One candidate at a time, the mean nearest-neighbour distance of 14 crystals of space group R-3m is calculated with optB88-vdW in CP2K until one lies within 0.06 Å of 2.16 Å. Already known for all candidates, the mean atomic mass is listed below.

```
candidate	mean atomic mass (u)
ZnAl	46.2
ZrGeN2	48.0
ZrBr	85.6
Sr2N	63.1
CdCN2	38.1
RbBiS2	89.6
AlCu	45.3
Ba2PCl	85.3
HgPbTe2	165.7
Ca2PCl	36.6
B6P	13.7
GaAlN2	31.2
CoPtO2	71.5
KBiS2	78.0
```

Among crystals of space group R-3m, a higher mean atomic mass has mostly gone with a larger mean nearest-neighbour distance in earlier results. The choice of candidates follows this trend.

For RbBiS2, the first candidate, the mean nearest-neighbour distance comes out as 3.01 Å. With the result too high, Ca2PCl is chosen for its lower mean atomic mass of 36.6 u. It yields 2.88 Å. Since the result is above the target, the next candidate has a lower mean atomic mass. The choice is B6P (13.7 u), which gives 1.76 Å. Drawing a straight line through the two latest results gives a mean atomic mass of about 21.9 u. Among the remaining crystals, GaAlN2 (31.2 u) is nearest, with a result of 2.07 Å. After four runs, the screen ends without a match. Going by the results so far and the rule that guided the search, the wanted crystal should have a mean atomic mass between 31.2 u and 36.6 u, yet none of the untried candidates falls in that range. The closest result was that of GaAlN2, with 2.07 Å.